The question was which of 14 crystals that contain germanium has a band gap of 5.0 eV, to within 0.2 eV. I calculated the band gap for one candidate at a time with G0W0@PBE in VASP 6.6.1. These calculations start from structures relaxed earlier with PBE. For guidance, the table below gives the known mean atomic mass of each candidate.

```
candidate     structure  mean atomic mass (u)
Si5Ge3               Pm                    45
SiGeO4           I4_1md                    27
ZrGe3O8            C222                    36
SiGeN2O              Cc                    29
MgGeN2             R-3m                    31
TiGeO3             Amm2                    34
SiGe             P2_1/m                    50
GeC         zinc blende                    42
SiGeSn2O8            Pm                    39
Si2GePb3C6         P31m                    69
SiGeN2O            P2_1                    29
In2Ge2O7           C2/m                    44
GeSnC6            P-42m                    33
ZrGeSn2O8          Pmm2                    44
```

Among crystals that contain germanium, a higher mean atomic mass usually goes with a smaller band gap, at least in earlier results. That steered which candidates I picked.

1. For ZrGeSn2O8, the first candidate, the band gap came out as 1.7 eV.
2. With the result too low, I turned to SiGeO4, which has a lower mean atomic mass (27 u), and obtained 5.1 eV.

This crystal fits the target, so no further candidates needed checking.